### Searching crystals that contain barium for a target density of states near the Fermi level

This page follows a search among 12 crystals that contain barium for a density of states near the Fermi level of 0.68 states/eV per atom, within 0.02 states/eV per atom. Each candidate gets its own PBE calculation in GPAW.

Previous calculations supply the volume per atom for all candidates. We list them here.

| candidate | structure | volume per atom (Å³) |
|---|---|---|
| BaLaZn2Ge2 | P-6m2 | 25.7 |
| BaBiO3 | cubic perovskite | 17.2 |
| Ba2HfCrO6 | P4/mmm | 13.7 |
| Ba2CuTe3 | P-6 | 49.3 |
| Ba2AlAsSe6 | P4/mmm | 27.1 |
| BaCaCu2Se4 | P4/mmm | 25.8 |
| BaLaSn2O6 | R32 | 15.0 |
| BaSi2 | P6/mmm | 25.6 |
| BaAl2 | cubic Laves | 25.9 |
| BaCaTa2O6 | I-42m | 13.5 |
| BaRu2As2 | I4/mmm | 21.8 |
| Ba2CuS3 | P-6 | 35.5 |

We choose candidates using a trend from earlier results for crystals that contain barium: where the volume per atom is larger, the density of states near the Fermi level is mostly higher.

Our first calculation, for BaAl2, yields 0.57 states/eV per atom.

Too low, so we pick Ba2AlAsSe6, with a larger volume per atom of 27.1 Å³, and get 0.68 states/eV per atom.

So this crystal is the one we look for, found after two runs.